# Tuning the strain normal to the plane of HfO2 (rutile) by biaxial strain in the (001) plane

Target: strain normal to the plane of 0.642 % for HfO2 (rutile), within 0.100 %. Setting to vary: biaxial strain in the (001) plane. Calculations with PBE in VASP 6.6.1. The available settings are -2, -1, +1 and +2 %. Nothing in between can be run.

Started at -2 %. Result: 1.333 %. The result is too high. From physics, a crystal that is stretched in a plane usually gets thinner across it. So the search goes to -1 %. It gives 0.643 %. The result is within the tolerance. The search is finished after two runs.